The search looks for the share of C replaced by N that brings the density of NbC (rock salt) to 8.024 g/cm³ within 0.020 g/cm³, using PET-OMat-S calculations in UPET. The available settings are 0, 25, 50, 75 and 100 %. Runs at other settings are not possible.

Run 1 at 75 %: 7.921 g/cm³.
To find the direction from a result that is too low, a second run is made at 100 %, giving 8.031 g/cm³.
The target is met at 100 %, with 8.031 g/cm³.